Task: find, among 9 crystals of space group R3, a crystal whose formation energy is -1.71 eV/atom (tolerance 0.06 eV/atom). Method: MACE-MPA-0, program: MACE, one candidate per run.

The following table lists the mean nearest-neighbour distance of each candidate, known from earlier calculations.

<table>
<tr><th>candidate</th><th>mean nearest-neighbour distance (Å)</th></tr>
<tr><td>AlIn3O6</td><td>2.012</td></tr>
<tr><td>Na2GeTeO6</td><td>2.013</td></tr>
<tr><td>LiSn2SbO6</td><td>2.092</td></tr>
<tr><td>Zr3Hf3C2N2</td><td>2.270</td></tr>
<tr><td>Hf2ZnCuO6</td><td>2.053</td></tr>
<tr><td>Pd3PtSi4</td><td>2.490</td></tr>
<tr><td>Sc3GaIn2N6</td><td>2.057</td></tr>
<tr><td>Lu2ScAlO6</td><td>2.023</td></tr>
<tr><td>TiZn2SnO6</td><td>1.978</td></tr>
</table>

In earlier results for crystals of space group R3, the mean nearest-neighbour distance and the formation energy mostly rise together: a larger mean nearest-neighbour distance, a higher formation energy. This trend guides the search among the candidates.

The search begins with Lu2ScAlO6, which gives -3.54 eV/atom.

Too low. Next is a crystal with a larger mean nearest-neighbour distance, namely Zr3Hf3C2N2 (2.270 Å), which gives -1.13 eV/atom.

Too high. Next is a crystal with a smaller mean nearest-neighbour distance, namely LiSn2SbO6 (2.092 Å), which gives -1.69 eV/atom.

This is the crystal that was looked for. The search took three runs.